We search 15 crystals that contain nitrogen for one with a minimum direct gap of 1.6 eV (to within 0.1 eV), calculating candidates one by one with PBE in SIESTA. The geometries used here come from earlier relaxations with LDA. We list the known mean atomic mass for each candidate here.

| candidate | mean atomic mass (u) |
|---|---|
| ScAl2BN4 (P3m1) | 20.7 |
| Si2GeN4 (R3m) | 26.4 |
| Zr2SN2 (P6_3/mmc) | 48.5 |
| ScGaInN3 (C2/m) | 45.3 |
| ScAlN2 (R-3m) | 25.0 |
| Sc2AlIn3N6 (C2/m) | 45.4 |
| Sc3AlIn2N6 (C2/m) | 39.6 |
| GaAlN2 (Cm) | 31.2 |
| YSc3InN5 (Cm) | 40.9 |
| Si2GeN4 (P2_1/m) | 26.4 |
| ZrSi5N8 (Pm) | 24.6 |
| Si5GeN8 (Pm) | 23.2 |
| GaIn2N3 (P3m1) | 56.9 |
| ScAl2InN4 (P3m1) | 33.7 |
| YScInN3 (C2/m) | 48.5 |

We are guided by a trend from earlier results for crystals that contain nitrogen: a higher mean atomic mass mostly comes with a smaller minimum direct gap.

Our first calculation, for ScAlN2, yields 2.5 eV. The value is above the target. The next candidate should have a higher mean atomic mass. GaAlN2 has 31.2 u, and it gives 3.2 eV. The result for GaAlN2 breaks the rule of thumb, a reminder that the mean atomic mass is not the only factor. The search continues. To bring the value down, the search moves to a higher mean atomic mass and takes Zr2SN2 (48.5 u), which gives 1.6 eV. That matches the target of 1.6 eV, so this is the crystal sought.